Finding the pressure at which MoSi2 (I4/mmm) reaches a chosen product of resistivity and mean free path

This part asks at which pressure the product of resistivity and mean free path of MoSi2 (I4/mmm) comes to 50.5 ×10⁻¹⁶ Ω m², with a tolerance of 0.2 ×10⁻¹⁶ Ω m². To answer this, calculations were run with PBEsol in the unnamed plane-wave code. Only a fixed set of settings is available for the runs, namely 0, 3, 6 and 12 GPa.

A first run is made at 0 GPa, and it gives 52.0 ×10⁻¹⁶ Ω m². Since the first result was too high and it came from the setting at the very end of the range, the search had to move in the only direction left. This led to 3 GPa, which gave 50.6 ×10⁻¹⁶ Ω m². This meets the target of 50.5 ×10⁻¹⁶ Ω m² within the tolerance, and the search ends.